A band gap of 3.1 eV, within 0.2 eV, is sought among 15 crystals of three elements. Candidates are calculated one after another with LAK in VASP. Structure relaxation was done earlier, with PBEsol. The mean atomic mass is already available for each candidate. It is shown in the table.

| candidate | structure | mean atomic mass (u) |
|---|---|---|
| Ge3Sn3N8 | P-6 | 49.01 |
| Sc3In2N5 | R-3m | 43.45 |
| TiTaRu2 | P4/mmm | 107.74 |
| LiTeH | Pmc2_1 | 45.18 |
| Sr2MoO4 | I4/mmm | 47.88 |
| SiGeO4 | P-42_1m | 27.45 |
| Co3NiSi8 | Pmmm | 38.35 |
| Fe5B2P | I4/mcm | 41.48 |
| MnNi2Pt | Cmmm | 91.85 |
| Y2TlAg | Heusler | 122.52 |
| Pd4SiGe | P-6 | 87.73 |
| Sc2AlN3 | Imm2 | 26.49 |
| ScPO4 | I4_1/amd | 23.32 |
| Sc2GaN3 | P-3m1 | 33.61 |
| MgZn2Se3 | Imm2 | 65.33 |

In crystals of three elements, the mean atomic mass and the band gap mostly move in opposite directions, as earlier results show. Those with a higher mean atomic mass thus tend to have a smaller band gap. This guided the search.

First, Sr2MoO4 is tried. It gives a band gap of 0.0 eV. This lies below the target. A lower mean atomic mass is needed. Sc2AlN3 has 26.49 u and gives 3.0 eV. This crystal is the one sought. The search needed two runs in total.